Which of these 8 films that contain tantalum reaches a density of states near the Fermi level of 0.8 states/eV per atom, within 0.1 states/eV per atom? We find out by running PBEsol in Quantum ESPRESSO on one candidate after another.

From earlier calculations we already know the mean nearest-neighbour distance of each candidate:

```
candidate	crystal structure	film	mean nearest-neighbour distance (Å)
TaNbCN(11-20)	R3m	6.3 Å	2.086
Ta3NbC4(010)	C2/m	4.7 Å	2.162
Ta5MoC6(100)	C2/m	9.4 Å	2.144
TaW2C3(11-20)	P-6m2	4.4 Å	2.080
Ta2W(010)	Fmmm	11.5 Å	2.739
TiTaRu2(110)	P4/mmm	4.3 Å	2.549
TaN(10-10)	P-62m	12.0 Å	2.072
HfTaSi(010)	Ima2	6.3 Å	2.590
```

Earlier results for films that contain tantalum show that those with a larger mean nearest-neighbour distance mostly have a higher density of states near the Fermi level. We use this to guide the choice.

1. Our first calculation, for Ta5MoC6(100), gives 0.3 states/eV per atom.
2. Since the result is below the target, we pick HfTaSi(010), with a larger mean nearest-neighbour distance of 2.590 Å. Result: 1.0 states/eV per atom.
3. That is too high, so next we take a crystal with a smaller mean nearest-neighbour distance: TiTaRu2(110), whose mean nearest-neighbour distance is 2.549 Å. It gives 0.8 states/eV per atom.

Close enough to 0.8 states/eV per atom. This crystal is the one we were after.